# A crystal with the target minimum direct gap among crystals that contain antimony

Among 12 crystals that contain antimony, I searched for one whose minimum direct gap equals 1.10 eV to within 0.09 eV, using G0W0@PBE calculations in ABINIT, one candidate at a time. The crystal structures had been relaxed with r2SCAN before these calculations. Each candidate's mean atomic mass is known in advance, as shown in the table below.

| candidate | mean atomic mass (u) |
|---|---|
| CaMg2Sb2 (P-3m1) | 66.44 |
| Rb3Sb (Fm-3m) | 94.54 |
| Li3Sb (Fm-3m) | 35.65 |
| Na3Sb (Fm-3m) | 47.68 |
| NaMgSb (P4/nmm) | 56.35 |
| KMgSb (P4/nmm) | 61.72 |
| Al3Sb2As (P3m1) | 66.56 |
| K3Sb (Fm-3m) | 59.76 |
| KLi2Sb (Heusler) | 43.68 |
| AlSb (wurtzite) | 74.37 |
| AlGa2Sb3 (P3m1) | 88.62 |
| BSb (zinc blende) | 66.28 |

To choose among the candidates, I relied on earlier results for crystals that contain antimony: in these, the minimum direct gap is mostly smaller where the mean atomic mass is higher.

1. For the first candidate, AlGa2Sb3, the calculation gives 0.70 eV.
2. To raise the result, I turned to Al3Sb2As, which has a lower mean atomic mass of 66.56 u. Its result is 0.92 eV.
3. From a linear estimate based on the last two results, the target corresponds to a mean atomic mass near 48.51 u. The closest remaining candidate is Na3Sb, with 47.68 u. Its result is 1.12 eV.

This crystal is therefore the one I was looking for.